The search concerned 12 films with (001) faces. An ionisation energy of 3.51 eV, with a tolerance of 0.10 eV, was to be found, and the candidates were calculated one at a time at the r2SCAN level with VASP. The calculations were based on structures relaxed in advance with PBEsol. The band gap of each candidate is known from earlier calculations and is listed below.

| candidate | crystal structure | film | band gap (eV) |
|---|---|---|---|
| Hf2SO3(001) | – | 10 Å, S at the surface | 3.1 |
| TiGeO4(001) | P-42_1m | 17.6 Å | 2.0 |
| In2O3(001) | C2/c | 7.9 Å | 1.9 |
| MgTa2O6(001) | P4_2/mnm | 18.4 Å | 3.2 |
| Si(001) | diamond | 9.5 Å, H-capped | 1.5 |
| Mg2ZnO3(001) | I4/mmm | 6.3 Å | 2.7 |
| AlPO4(001) | P2_1 | 4.5 Å | 6.4 |
| AlN(001) | rock salt | 10.1 Å | 3.8 |
| PbS(001) | rock salt | 8.9 Å | 1.2 |
| Sc2GaN3(001) | I4/mmm | 13.2 Å | 0.7 |
| KCl(001) | rock salt | 15.6 Å | 5.8 |
| CaTe(001) | rock salt | 12.6 Å | 2.1 |

In earlier results for films with (001) faces, candidates with a larger band gap mostly showed a higher ionisation energy as well. The search is directed accordingly.

A first calculation for KCl(001) gave 6.55 eV. A result above the target was obtained, so CaTe(001) was selected, having a smaller band gap of 2.1 eV. The calculation gave 4.89 eV. The value exceeds the target. Accordingly, PbS(001), whose band gap is smaller at 1.2 eV, was calculated next and yielded 4.50 eV. Since the last result was too high, a candidate with a smaller band gap was taken. For Sc2GaN3(001) (0.7 eV), 3.57 eV was obtained. The target of 3.51 eV is thus met within the tolerance, and the search is concluded after four runs.